Screening crystals of four elements by elastic constant C12

The goal is a crystal with an elastic constant C12 of 147 GPa, within 5 GPa. The candidates are 14 crystals of four elements. We compute them one after another with SevenNet-0+D3(BJ) in SevenNet 0.13.0. Earlier calculations give the formation energy of each candidate, as listed below.

| candidate | structure | formation energy (eV/atom) |
|---|---|---|
| Ba2HfPbO6 | P4/mmm | −2.67 |
| SrLi3ScTe4 | P-43m | −0.95 |
| MgZnGa4O8 | F-43m | −2.06 |
| LaLuY2O6 | P3m1 | −3.60 |
| Sb2As2Te5Se | R3m | −0.12 |
| LiTi2BiO6 | P4/mmm | −2.45 |
| ScGa2InO6 | R3 | −2.28 |
| InCdBiTe | R3m | −0.13 |
| BaTaNO2 | P4mm | −2.45 |
| SrZnNF | P4/nmm | −1.64 |
| ZnAl2SiAs4 | I-42m | −0.29 |
| Ba3ZrHf2O9 | P-3m1 | −3.46 |
| HfPtSnSe6 | P3m1 | −0.72 |
| MgZnCd2S4 | P3m1 | −0.91 |

Among crystals of four elements, those with a higher formation energy mostly have a lower elastic constant C12, according to earlier results. The search uses this trend.

Sb2As2Te5Se is calculated first. The result is 39 GPa.

The result is too low. We therefore pick a crystal with a lower formation energy: Ba2HfPbO6, at −2.67 eV/atom. It gives 64 GPa.

Since the value is below the target, we try LaLuY2O6, with a lower formation energy of −3.60 eV/atom. This gives 147 GPa.

This lies within the tolerance, so this crystal is the one looked for.